**Selection of a crystal from crystals that contain tungsten by its Fermi velocity**

The search is for a crystal among 10 crystals that contain tungsten whose Fermi velocity is 7.7 ×10⁵ m/s within 0.2 ×10⁵ m/s. Calculations with r2SCAN in VASP are done for one candidate at a time. Structural relaxation was done separately with PBEsol, and the relaxed structures were used as input. Values of mean atomic mass are known in advance for all candidates and are shown below.

```
candidate	mean atomic mass (u)
AlWCO (P3m1)	60
NbW (CsCl type)	138
NbW (P2_1/m)	138
WMo (Imma)	140
TaW (R-3m)	182
NbWMo (Fmm2)	124
TiWC (P3m1)	81
Fe3W (Cu3Au type)	88
WSiC2 (P3m1)	59
TaW2Mo (Cmm2)	161
```

The choice was guided by a trend seen in earlier results for crystals that contain tungsten: a higher mean atomic mass mostly comes with a higher Fermi velocity.

The first candidate is NbW (P2_1/m), for which a Fermi velocity of 6.4 ×10⁵ m/s is obtained.

To bring the result up, TaW2Mo was tried, having a higher mean atomic mass of 161 u. It gives 7.6 ×10⁵ m/s.

A value of 7.6 ×10⁵ m/s is found for TaW2Mo, which meets the target. Two runs were made.